To find the biaxial strain in the (0001) plane that brings the volume per atom of Ga4CdSb4Se (R3m) to 28.2 Å³ (tolerance 0.1 Å³), we ran a series of PBEsol calculations in VASP 6.6.1. Within this study, runs can be made at -1.6, -0.8, 0, +0.8 and +1.6 % and at no other setting.

We started at 0 %, which gives 28.5 Å³. At this stage the result was too high. It is known that stretching a crystal usually gives it more volume, so −0.8 % was chosen next, giving 28.2 Å³. The result agrees with the target of 28.2 Å³ within the tolerance, so the search stopped here.